### Effective hole mass of SiGeSn2O8 (Imm2) versus biaxial strain in the (001) plane: search for a target value

Target: an effective hole mass of 1.450 mₑ for SiGeSn2O8 (Imm2), within 0.006 mₑ. The biaxial strain in the (001) plane is varied, and each run is calculated with PBE in VASP 6.6.1. Runs can be made at -3.6, -2.4, -1.2 and 0 % and at no other settings.

At -2.4 %, the first run yields 1.366 mₑ. This is too low, and one run does not show which way to go. A second run at -1.2 % gives 1.405 mₑ. A straight line through the two latest results meets the target near +0.2 %, so 0 % is run next. It gives 1.449 mₑ. This satisfies the target within tolerance, and the search ends.